Finding the share of Ni replaced by Cu at which LaNi5 (P6/mmm) reaches a target lattice parameter a

Which share of Ni replaced by Cu gives LaNi5 (P6/mmm) a lattice parameter a of 4.984 Å? We accept results within 0.010 Å. The calculations use UPET with PET-OMat-S. The available settings are 0, 40, 60, 80 and 100 %. Runs at any other setting are not possible.

We start at 40 %. The result is 5.079 Å. This is too high. One run does not show which way to go, so we try 80 %. It gives 5.130 Å. The result moved further from the target. A run on the other side, at 0 %, gives 4.982 Å. The result lies within the tolerance of the target value. We stop. To hit 4.984 Å exactly, the setting would be about 0.8 %, interpolated between the runs.